Search over strain along [001] under uniaxial stress for a target minimum direct gap of KF (rock salt)

The question is which strain along [001] under uniaxial stress brings the minimum direct gap of KF (rock salt) to 6.204 eV within 0.006 eV. It is answered by runs with PBEsol in Quantum ESPRESSO. Results can be obtained at -2, -1, 0, +1 and +2 % only.

At 0 %, the first calculation gives 6.186 eV. The value is too low. A single run gives no direction, so the next try is at −1 %. The result is 6.205 eV. This lies within the tolerance. The search ends after two runs. Interpolation between the runs puts exactly 6.204 eV at about −0.95 %.